Goal: a lattice parameter b of 6.934 Å for Zn4TeSe3 (Cm), within 0.020 Å, by varying the share of Zn replaced by Mg. All runs use LDA in VASP. Each run must use one of the following settings: 0, 37.5, 62.5, 75 and 100 %.

The first run, at 37.5 %, gives 7.091 Å. This is too high, and one run does not show which way to go, so a second run is made at 62.5 %. It gives 7.195 Å. The direction was wrong. A run at 0 %, on the other side, gives 6.943 Å. The target is met at 0 %, with 6.943 Å.